The target is a Fermi velocity of 3.356 ×10⁵ m/s ± 0.030 ×10⁵ m/s for CoPd (P4/mmm). The biaxial strain in the (001) plane is varied and each setting is evaluated with PBEsol in GPAW 26.7.0. Calculations are available only at the following settings: -1, 0, +1 and +2 %.

An initial run at -1 % gives 3.534 ×10⁵ m/s. With the first result, obtained at the end of the range, exceeding the target, the remaining candidates all lie on one side. 0 % follows and yields 3.368 ×10⁵ m/s. This agrees with the target within the tolerance. The search ends after two runs.